For SnS2 (P6_3mc), I searched for the pressure that brings the onset of strong absorption to 3.083 eV ± 0.006 eV. All runs used r2SCAN+D3(BJ) (shifted to the DD-RSH-CAM gap) in VASP 6.6.1. The available settings are limited to 0, 2, 4, 6 and 8 GPa, and I have no runs at any other value.

At 2 GPa, the first result was 3.182 eV. The value is above the target. To find the direction, I tried 6 GPa, which gave 3.079 eV. The result lies within the tolerance of the target, so no further runs are needed.